Matching a target mean nearest-neighbour distance within a set of crystals that contain germanium

Target: a mean nearest-neighbour distance of 2.4039 Å, within 0.0400 Å, among 15 crystals that contain germanium. Candidates are calculated one at a time with PET-MAD-S 1.6 in UPET.

Known mean atomic mass for all candidates:

```
candidate	structure	mean atomic mass (u)
Ti2NbSi2Ge	P2/m	52.91
HfSi3GeSnN8	Pm	40.44
Zn2SiGeN4	Pc	35.94
SiGe3	P-6m2	61.49
Li2CuGe	F-43m	37.51
Cd2SiGeN4	P3m1	47.70
Al5GeSn2	P3m1	55.62
TaRuGe	P4/nmm	118.22
Zr2GeSnO8	I-4	41.81
NbW2Ge6	C222	99.60
Si7Ge2Sn3C2	Cm	51.57
Ta3Si2Ge4	C222	98.84
Ge3Sn	P3m1	84.15
La2InAu2Ge	P3m1	143.20
ZnBeGeSnP4	Aem2	48.70
```

Earlier results for crystals that contain germanium show that those with a higher mean atomic mass mostly have a larger mean nearest-neighbour distance. This guides the choice of candidates.

First candidate: TaRuGe. Its mean nearest-neighbour distance is 2.6174 Å.

Too high. Next is Ta3Si2Ge4, with the lower mean atomic mass of 98.84 u, giving 2.5990 Å.

Above target. Ge3Sn, whose mean atomic mass is lower at 84.15 u, gives 2.5225 Å.

The last two results, joined by a straight line, place the target near a mean atomic mass of 61.38 u. SiGe3, with 61.49 u, is closest of those left. Result: 2.4159 Å.

With a target of 2.4039 Å, this crystal meets the criterion, and no further crystals are needed.